## Search for a prescribed maximum zone-centre phonon frequency without LO shift among crystals of space group Pmm2

The target is a maximum zone-centre phonon frequency without LO shift of 287.58 cm⁻¹ within 40.00 cm⁻¹. Candidates are 14 crystals of space group Pmm2, calculated successively with rVV10 in the unnamed code. Earlier calculations give the volume per atom of each candidate:

| candidate | volume per atom (Å³) |
|---|---|
| PtMo3Te8 | 26.888 |
| Ba2NbBiO6 | 17.996 |
| AlGaB2Sb4 | 26.696 |
| InB3As2N2 | 15.307 |
| Si7C9 | 13.937 |
| WTe3O12 | 12.378 |
| Sr2TaBiO6 | 17.106 |
| Ga2B2AsN3 | 14.811 |
| Sr2NbBiO6 | 17.136 |
| Mo3SnTe8 | 28.272 |
| NbPb2BiO6 | 17.364 |
| Ca2NbBiO6 | 16.831 |
| TaPb2BiO6 | 17.326 |
| Ba2TaBiO6 | 18.073 |

Guided by earlier results, in which crystals of space group Pmm2 with a larger volume per atom mostly show a lower maximum zone-centre phonon frequency without LO shift, the search proceeds accordingly. First, Ba2NbBiO6 is calculated: 728.40 cm⁻¹. The value is too high. AlGaB2Sb4, with a larger volume per atom (26.696 Å³), gives 635.58 cm⁻¹. To lower the result, the next candidate has a larger volume per atom: Mo3SnTe8 at 28.272 Å³, yielding 259.78 cm⁻¹. This crystal fulfils the requirement, and the search is complete after three runs.